**Matching a wanted Debye temperature within crystals of space group Pm-3m: a computational search**

Among 8 crystals of space group Pm-3m, we look for a Debye temperature of 493.5 K, allowing 10.0 K. Candidates are calculated one after another with rev-vdW-DF2 in CP2K 2026.2.

The mean atomic mass is already known for each candidate and is listed below.

| candidate | mean atomic mass (u) |
|---|---|
| Ti3InC | 54 |
| Ta3InC | 134 |
| Sc3GaC | 43 |
| Sc3InC | 52 |
| Sc3GaGe | 55 |
| Pb4TeS3 | 132 |
| Pb4Te3S | 155 |
| Sc3GaSi | 47 |

For crystals of space group Pm-3m, earlier results suggest that the Debye temperature is mostly lower where the mean atomic mass is higher, and the search follows this trend.

Starting with Ta3InC, we obtain a Debye temperature of 58.5 K.

Since the value falls short, we try Sc3GaC, whose mean atomic mass is lower at 43 u. It gives 582.5 K.

Drawing a straight line through the latest two results gives a mean atomic mass of about 58 u. We calculate Sc3GaGe (55 u) and obtain 351.1 K.

A linear estimate from the last two points suggests a mean atomic mass near 48 u. Of those left, Sc3GaSi, at 47 u, comes closest and yields 396.6 K.

No crystal matching the target of 493.5 K was found. Following the search rule, the results point to a mean atomic mass between 43 u and 47 u, yet no untried candidate lies in that interval. The closest result was for Sc3GaC, at 582.5 K.